At which strain along [0001] under uniaxial stress does the Poisson's ratio of AlBP2 (R3m) reach 0.227, within 0.001? Calculations with PBEsol in Quantum ESPRESSO 7.5 answer this. Sampling is restricted to -0.8, 0, +0.8 and +1.6 %, with nothing in between.

Starting at +0.8 % yields 0.221.

Since the value is too low and a single run cannot tell the direction, +1.6 % is tried next, giving 0.215.

Following a straight line through the last two runs leads to about 0.00 %. At 0 %, nearest to that, the result is 0.227.

The target of 0.227 is met within the tolerance, and the search is complete after three runs.